# Searching crystals that contain scandium for a set effective electron mass

We searched 8 crystals that contain scandium for an effective electron mass of 0.717 mₑ within 0.060 mₑ, running vdW-DF-C09 in SIESTA 5.4.2 on one candidate at a time.

Values of band gap for all candidates were already available from earlier calculations:

| candidate | structure | band gap (eV) |
|---|---|---|
| ScGaO3 | R3c | 3.661 |
| LiScO2 | P6_3/mmc | 3.722 |
| Sc2GeSb2Se7 | P-3m1 | 0.481 |
| LaYScAlO6 | R3 | 4.526 |
| ScGe2SbTe5 | P3m1 | 0.351 |
| ScGe2SbSe5 | P3m1 | 0.582 |
| ScAlO3 | R3c | 4.727 |
| ScSb3Te5Se | Pm | 0.471 |

The choice was guided by earlier results for crystals that contain scandium: a larger band gap mostly went with a larger effective electron mass.

First, ScGaO3 was calculated and gave 0.475 mₑ. Since the result was too low, we chose LaYScAlO6, with a larger band gap of 4.526 eV. It gave 1.742 mₑ. A straight line through the last two results put the target at a band gap of about 3.826 eV. Of those left, LiScO2 came nearest, at 3.722 eV, and gave 0.559 mₑ. The results from three runs and the search rule narrowed the band gap of the wanted crystal to between 3.722 eV and 4.526 eV. No untried candidate fell inside those bounds, so the search ended without a find. The closest value obtained was 0.559 mₑ, for LiScO2.